Searching crystals of two elements for a wanted minimum direct gap

Among 10 crystals of two elements, the one with a minimum direct gap of 5.0 eV is to be found, to within 0.2 eV. The candidates are calculated one at a time in VASP 6.6.1 with DD-PBE0. The structures were not relaxed in these calculations. They had already been relaxed with r2SCAN. The table below gives the known mean atomic mass of all candidates.

```
candidate  structure  mean atomic mass (u)
TiO2        I4_1/amd                  26.6
MgO         P4_2/mnm                  20.2
SnO2            Pbca                  50.2
CaH2            Pnma                  14.0
LiN3            C2/m                  12.2
BP          wurtzite                  20.9
ZnO         P4_2/mnm                  40.7
SiO2            P2_1                  20.0
SrH2            Pnma                  29.9
KN3             R-3m                  20.3
```

For crystals of two elements, the mean atomic mass and the minimum direct gap have mostly moved in opposite directions in earlier results: a higher mean atomic mass went with a smaller minimum direct gap. The next candidate is chosen on this basis.

First, SiO2 is calculated, and a value of 10.3 eV is found.

This result is too high, so a crystal with a higher mean atomic mass is chosen next: ZnO, whose mean atomic mass is 40.7 u. It gives 2.6 eV.

The next candidate is chosen with a straight line through the last two results, which meets the target at a mean atomic mass of about 34.2 u. This is closest to SrH2 (29.9 u), which gives 5.5 eV.

Here a search is seen to end without a result. The guiding rule and the values obtained so far suggest that the wanted mean atomic mass lies between 29.9 u and 40.7 u. However, no remaining candidate has a mean atomic mass in this window, so no further run is made. The closest value, 5.5 eV, belongs to SrH2.